The aim is to find, among 15 crystals of four elements, a crystal with an effective electron mass of 0.319 mₑ, accepted within 0.010 mₑ. Each candidate is calculated separately with PBE+D3, using SIESTA. The following table gives the band gap of the candidates, as obtained in earlier calculations.

| candidate | structure | band gap (eV) |
|---|---|---|
| Mg3Si2SnN6 | P31m | 0.4 |
| MgZn2CdTe4 | P-4m2 | 1.4 |
| K2SnPbBr6 | P4/mmm | 0.9 |
| MgZnSn2O6 | R3 | 1.7 |
| SiGe2SnO8 | P2 | 1.6 |
| BeGeAsP | I2_12_12_1 | 0.8 |
| CaSbAsO6 | P312 | 2.5 |
| Al2In2SiO8 | C2/m | 1.8 |
| Mg2CdHg2S5 | I-4m2 | 1.1 |
| Rb2CaMgF6 | Fm-3m | 6.8 |
| MgZnAl4O8 | F-43m | 4.4 |
| Li2CdSiO4 | C222_1 | 2.9 |
| AlGa2InO6 | R3 | 2.3 |
| Zn6TeSeS4 | R3 | 1.6 |
| Zn3Cd4Te6Se | Cm | 0.8 |

In earlier results for crystals of four elements, the effective electron mass mostly rises with the band gap, so that a larger band gap goes with a larger effective electron mass. The candidates are chosen accordingly.

The search begins with Mg3Si2SnN6, which gives 0.208 mₑ. The result is below the target. The search therefore moves to a crystal with a larger band gap, Al2In2SiO8 (1.8 eV), which gives 0.317 mₑ. This value matches 0.319 mₑ within the tolerance, so this crystal is the one that was looked for.